**Which pressure brings the density of MgCdSn2O6 (R3) to a set value?**

The task is to find the pressure at which MgCdSn2O6 (R3) has a density of 6.619 g/cm³, within 0.020 g/cm³. Calculations with MACE-MPA-0 in MACE provide the answer. You can run the calculation only at 0, 3, 6 and 9 GPa.

The search begins at 0 GPa, which gives 6.241 g/cm³. The current value is too low. From physics we know that pressure raises the density, so 6 GPa is the sensible next choice. It yields 6.504 g/cm³. A linear estimate from the last two runs points to about 8.6 GPa. You take the closest setting, 9 GPa, and get 6.622 g/cm³. That meets the target within the tolerance. The search ends here, after three runs.